We want the share of S replaced by Se at which Cu3AsS4 (P-43m) has a density of 5.212 g/cm³, give or take 0.050 g/cm³, and find it with PET-OMat-S in UPET. Only the settings 0, 25, 50, 75 and 100 % are available for runs.

The search begins with a run at 50 %, giving 4.975 g/cm³.

That falls short of the target. To find out which way to go, we add a run at 0 %, and it gives 4.375 g/cm³.

From a straight line through the last two runs, the target should lie near 70 %. A run at 75 %, the nearest setting on offer, gives 5.231 g/cm³.

This meets the target of 5.212 g/cm³ within the tolerance, so no further runs are needed.